**Searching crystals of space group Cmmm for a target mean nearest-neighbour distance**

Using PBE in GPAW, the mean nearest-neighbour distance was computed candidate by candidate to find, among 9 crystals of space group Cmmm, one at 2.605 Å within 0.030 Å.

The mean atomic mass, already known for every candidate, is listed in the following table.

```
candidate  mean atomic mass (u)
CaZnH4                       18
Fe7Pd                        62
LiZn                         36
YRu2ReSi2                    89
CrCuF4                       32
Ta3V                        148
AlCu2Pt                      87
WSi                         106
Fe3Co                        57
```

The selection relied on a trend observed earlier for crystals of space group Cmmm: where the mean atomic mass was higher, the mean nearest-neighbour distance was mostly larger as well. We began with Fe7Pd, which gave 2.460 Å. This result was too low, so a crystal with a higher mean atomic mass was taken next: AlCu2Pt, with 87 u, gave 2.592 Å. This crystal was accordingly the one sought, and no further candidates were examined after two runs.